I searched 12 sheets that contain selenium for an ionisation energy of 6.26 eV within 0.07 eV. The ionisation energy of each candidate was computed individually with HSE06@PBE in GPAW. All structures had first been relaxed using PBE+D3(BJ).

Earlier calculations provide the following values of the band gap for the candidates.

```
candidate             form  band gap (eV)
AlGaIn2Se6    single layer           1.92
GaSe          single layer           2.85
Re3Te2Se2Br   single layer           1.29
Sb4Se5S           2 layers           1.34
Bi2Sb4Te6Se3  single layer           1.15
WMo2Se2S4     single layer           2.29
Hf3SeS5       single layer           1.84
Sb2Se3            3 layers           1.23
W2TeSe3           2 layers           1.48
ZrSnSe3S      single layer           1.60
BiSb3Te5Se        2 layers           0.57
ZrHf2Se4S2    single layer           1.43
```

The choice was guided by earlier results for sheets that contain selenium, in which a larger band gap mostly came with a higher ionisation energy.

I began with AlGaIn2Se6, which gave 5.87 eV. With the result too low, a larger band gap was called for, and WMo2Se2S4 (2.29 eV) came next, giving 5.75 eV. The result for WMo2Se2S4 moved away from the target, against the rule of thumb, so the band gap is not all that counts. With the result too low, a larger band gap was called for, and GaSe (2.85 eV) came next, giving 6.28 eV. That places the crystal within the tolerance, and the search among the candidates ended there.